To identify which of 12 films that contain silicon has an ionisation energy of 4.69 eV within 0.20 eV, we compute the ionisation energy of individual candidates sequentially with PBE in CP2K. The following table gives the mean nearest-neighbour distance of the candidates, taken from previous calculations.

| candidate | crystal structure | film | mean nearest-neighbour distance (Å) |
|---|---|---|---|
| SnSiO4(010) | Cmmm | 9.7 Å | 1.8682 |
| CaSiGe(11-20) | R3m | 9.8 Å | 2.6238 |
| TaSi2BiO8(100) | I-4m2 | 3.4 Å | 1.7215 |
| SrSiN2(010) | P2_1/c | 3.6 Å | 1.8594 |
| SiGeO4(010) | Cmmm | 15.3 Å | 1.8197 |
| Si2GeN4(010) | P2_1/m | 4.4 Å | 1.7075 |
| Si2Ge2PN3O2(100) | – | 10 Å, P at the surface | 1.7438 |
| SiGe2Pb(11-20) | P3m1 | 4.2 Å | 2.4736 |
| BaSiN2(001) | Cmce | 3.8 Å | 1.9002 |
| HfSiO4(110) | F-43m | 8.7 Å | 1.6735 |
| Si4GeC(110) | P-1 | 13.8 Å | 2.0221 |
| SiO2(110) | C222_1 | 13.1 Å | 1.5950 |

For films that contain silicon, prior data suggest that the mean nearest-neighbour distance and the ionisation energy move in opposite directions: a larger mean nearest-neighbour distance mostly coincides with a lower ionisation energy. This relation is used to guide the search. The first candidate is SnSiO4(010), with a calculated ionisation energy of 7.26 eV. This result is too high, so a crystal with a larger mean nearest-neighbour distance is chosen next: SiGe2Pb(11-20), with a mean nearest-neighbour distance of 2.4736 Å. It gives 4.71 eV. Its result meets the target of 4.69 eV, so this is the crystal that was looked for.